This entry documents a search for the strain along [0001] under uniaxial stress at which ZnO (wurtzite) attains a band gap of 1.867 eV (tolerance 0.007 eV), using G0W0@PBE in VASP. The geometries used here were obtained from an earlier relaxation with PBEsol. Calculations are available only at the following settings: -2, -1, 0, +1 and +2 %.

A first calculation at 0 % gives 1.837 eV.

This is below the target. Since one run does not show which direction to take, a second run is made at -1 %, giving 1.870 eV.

The search therefore ends, having required two runs in total.

By interpolation between runs, the setting for exactly 1.867 eV is about -0.91 %.